## Pressure and the minimum direct gap of Ga3AlAs4 (P3m1)

r2SCAN+D4 calculations in VASP 6.6.1 locate the pressure that gives Ga3AlAs4 (P3m1) a minimum direct gap of 1.14 eV, within 0.02 eV. The crystal structures come from an earlier relaxation with PBE. The setup permits calculations at 0, 1, 2, 3 and 4 GPa and at no other settings.

Starting at 0 GPa, the result is 0.79 eV. Because the first run sits at an end of the range and falls short, the search continues on the one remaining side. Setting 1 GPa follows and yields 0.89 eV.

We need to go further in the same direction and run 3 GPa, which returns 1.06 eV. The linear estimate from the last two runs puts the target near 3.9 GPa. We run the closest setting, 4 GPa, and get 1.13 eV. The result lies within the tolerance, which ends the search after four runs.